At what share of S replaced by Te does AgPS3 (C2/m) have a formation energy of 0.0367 eV/atom, within 0.0100 eV/atom? PBE runs in GPAW 26.7.0 are used to find out. At 0, 16.7, 50, 83.3 and 100 % a run is possible, and at no other setting.

Run one: 16.7 %, giving -0.1132 eV/atom. Below target. A second run at 0 % is needed to see the direction, and it gives -0.1682 eV/atom.

The last two results, joined by a straight line, point to about 62 %. At 50 %, the closest setting, the value is -0.0063 eV/atom. Going the same way, the search continues at 83.3 %. Result: 0.0435 eV/atom. Close enough to 0.0367 eV/atom. The search stops after four runs.